I am looking for a crystal among 8 crystals of space group P2/m that contain selenium whose longitudinal speed of sound is 3.41 km/s, give or take 0.03 km/s. Each candidate is calculated separately with PET-OMAD-S in UPET. From earlier calculations I already have the volume per atom of every candidate. They are listed here.

| candidate | volume per atom (Å³) |
|---|---|
| Ge3TeSe2 | 22.95 |
| Sn6Te5Se | 30.18 |
| Cd8Se5S3 | 21.38 |
| Ge8Se5S3 | 20.57 |
| Sn3TeSe2 | 27.95 |
| Li2YSbSe4 | 22.35 |
| Li2YSbTe2Se2 | 25.17 |
| Cd6Te5Se | 26.22 |

Earlier results for crystals of space group P2/m that contain selenium show that those with a larger volume per atom mostly have a lower longitudinal speed of sound. This relation guides the choice among the candidates.

First run: Cd8Se5S3, giving 4.15 km/s.

Above the target, so next comes Sn3TeSe2, whose volume per atom is larger at 27.95 Å³. It gives 3.53 km/s.

From the last two runs, a straight line reaches the target at a volume per atom of about 29.22 Å³. I took Sn6Te5Se (30.18 Å³), the nearest one left, and got 3.40 km/s.

That is within tolerance of the target, so this is the crystal the search was for.